For TaCo3 (Cu3Au type), find the biaxial strain in the (110) plane at which the Fermi velocity comes to 2.42 ×10⁵ m/s within 0.01 ×10⁵ m/s. Each run is a calculation with optB88-vdW in SIESTA. Results can be obtained for -1.5, -0.75, 0, +0.75 and +1.5 %, and for no other settings.

Starting at 0 %, the result is 2.52 ×10⁵ m/s. Since the value is too high and a single run gives no direction, a second run follows at +0.75 %, with 2.47 ×10⁵ m/s. Drawing a straight line through the last two results puts the target at about +1.50 %, so +1.5 % is run next and gives 2.42 ×10⁵ m/s. This is within the tolerance, so the search ends here.